We look for a crystal with a surface energy of 1.1 J/m² within 0.1 J/m² among 11 films with (100) faces. Each candidate gets its own r2SCAN calculation in VASP.

Earlier calculations supply the mean nearest-neighbour distance for all candidates. We list them in the table below.

| candidate | crystal structure | film | mean nearest-neighbour distance (Å) |
|---|---|---|---|
| InI(100) | Cmcm | 7.1 Å | 3.1104 |
| HfNiGe2(100) | Pmn2_1 | 5.8 Å | 2.4588 |
| Na2TeO3(100) | Pma2 | 5.3 Å | 2.0767 |
| HfSnO4(100) | Cmmm | 13.4 Å | 2.0205 |
| Mg2SeS(100) | Pmmn | 5.6 Å | 2.5574 |
| In(100) | I4/mmm | 3.8 Å | 3.1325 |
| In3As2P(100) | I-4m2 | 8.5 Å | 2.5812 |
| GaIn2SbAs2(100) | Imm2 | 4.3 Å | 2.5165 |
| AlInTl2Se4(100) | I-42m | 12.0 Å | 2.6639 |
| Cd(100) | I4/mmm | 13.4 Å | 2.9169 |
| CoP(100) | Pnma | 10.0 Å | 2.1717 |

We let earlier results guide the choice: for films with (100) faces, the surface energy is mostly lower where the mean nearest-neighbour distance is larger.

First we compute In3As2P(100) and find a surface energy of 0.6 J/m². Since the value is too low, we choose Na2TeO3(100), with a smaller mean nearest-neighbour distance of 2.0767 Å, and obtain 0.4 J/m². The rule of thumb fails for Na2TeO3(100): its result moves away from the target. The mean nearest-neighbour distance is not all that counts, and the search continues. Since the value is too low, we choose HfSnO4(100), with a smaller mean nearest-neighbour distance of 2.0205 Å, and obtain 1.2 J/m². With this the target 1.1 J/m² is reached, and this crystal is our answer. The search uses three runs.